## Screening of point defects in crystals that contain sulfur for a wanted change in volume per atom

Which of 11 point defects in crystals that contain sulfur has a change in volume per atom of -12.55 %, within 0.07 %, is determined with MACE-MPA-0 in MACE, the change in volume per atom being calculated for one candidate at a time.

The distance to the site's neighbours of each candidate is known from earlier calculations and is listed below.

```
candidate,crystal structure,defect,mean distance to neighbours (Å)
NbPbS2,P6_3/mmc,6.25% Se,2.612
MgPbSeS,P-6m2,"12.5% Al, +1.6% biaxial strain in the (0001) plane",2.676
ReMoTe2S2,Imm2,"I-doped, cell of 24 atoms",2.696
ReTeS,F-43m,"Fe-doped, cell of 24 atoms",2.225
Mg4Se3S,Pm-3m,"Cl-doped, cell of 32 atoms",2.861
AlAgHg2S4,I-42m,"In-doped, cell of 32 atoms",2.534
MgCdS2,P3m1,"Mn-doped, cell of 36 atoms",2.421
ZnAg2GeS4,I-4,"Ga-doped, cell of 32 atoms",2.295
ZnS,zinc blende,25% N,1.998
Pb7Se2S5,P-1,"Al-doped, cell of 28 atoms",2.788
ZnCd2S3,P3m1,"Al-doped, cell of 36 atoms",2.333
```

The choice is guided by earlier results for point defects in crystals that contain sulfur, in which those with a larger distance to the site's neighbours mostly have a larger change in volume per atom.

The first candidate is Al-doped Pb7Se2S5, for which a change in volume per atom of -0.22 % is obtained.

The result exceeds the target, and a candidate with a smaller distance to the site's neighbours is therefore chosen, namely ZnS with 25% N (1.998 Å). It yields -12.59 %.

With -12.59 %, ZnS with 25% N lies within the tolerance, and the search is completed after two runs.